We now ask at which biaxial strain in the (001) plane the volume per atom of ScAlInN3 (I4mm) reaches 10.92 Å³, to within 0.01 Å³, and we answer this with calculations using PBEsol in Quantum ESPRESSO. The calculations, however, can be carried out only at 0, +0.5, +1 and +1.5 %, so any answer has to come from among these settings.

The search opens with a run at 0 %, which gives 10.86 Å³. So far the result is too low. Physics tells us that stretching a crystal usually gives it more volume, and following that hint we move to +1 %, where the value comes out at 10.99 Å³. Fitting a straight line to the last two points, we expect the target at about +0.46 %, so the next run is at +0.5 %, the nearest available setting. It yields 10.93 Å³. This meets the target of 10.92 Å³ within the tolerance, which brings the search to an end.